Among 12 elemental crystals, which one has a bulk modulus of 124 GPa to within 10 GPa? I find out by calculating candidates one by one with r2SCAN, in the unnamed plane-wave code. The volume per atom of each candidate is known from earlier calculations and is listed below.

| candidate | structure | volume per atom (Å³) |
|---|---|---|
| C | P6_3/mmc | 5.655 |
| Sr | bcc | 55.651 |
| Hf | fcc | 22.404 |
| Pt | fcc | 15.292 |
| Ge | diamond | 22.827 |
| Na | bcc | 37.653 |
| Nb | Fd-3m | 18.741 |
| Sc | fcc | 25.116 |
| Ir | fcc | 14.215 |
| Au | fcc | 17.536 |
| Mo | bcc | 15.649 |
| Ba | bcc | 65.040 |

Among elemental crystals, a larger volume per atom has mostly gone with a lower bulk modulus in earlier results. I let this guide which candidate to try.

Beginning with Na, I get 8 GPa.

The result stays under the target, so the next candidate should have a smaller volume per atom. For Ge, with 22.827 Å³, I get 71 GPa.

On a straight line through the last two results the target lies at a volume per atom of about 10.354 Å³, so I go to Ir, which comes nearest among the rest at 14.215 Å³. It yields 377 GPa.

A linear estimate from the last two results places the target near a volume per atom of 21.335 Å³. The closest remaining candidate is Hf (22.404 Å³). It gives 103 GPa.

Drawing a straight line through the two latest results, I expect the target at a volume per atom of roughly 21.776 Å³. Among those left, Nb, at 18.741 Å³, is nearest, and I obtain 176 GPa.

The search ends without a match. From the results so far and the rule that guided the search, the wanted crystal should have a volume per atom between 18.741 Å³ and 22.404 Å³, but none of the untried candidates falls in that range. The closest result was that of Hf, at 103 GPa.